### Dependence of the band gap of ScGa2InO6 (R3) on the biaxial strain in the (0001) plane

At what biaxial strain in the (0001) plane does the band gap of ScGa2InO6 (R3) come to 2.576 eV, within 0.020 eV? To find out, calculations were run with PBEsol in CP2K. All structures had first been relaxed using r2SCAN, and these calculations start from the relaxed geometries. Calculations are available only at the settings -1.5, -0.75, 0, +0.75 and +1.5 %.

A first calculation at −1.5 % gives a value of 2.773 eV. First run: extreme setting, value too high. Only the settings on one side remain, so 0 % comes next. Result: 2.658 eV.

A straight line fitted to the previous two runs crosses the target at about +1.07 %. The next calculation uses the closest available setting, +0.75 %, and yields 2.563 eV. With 2.563 eV at +0.75 %, the target of 2.576 eV is reached, and the search is complete after three runs.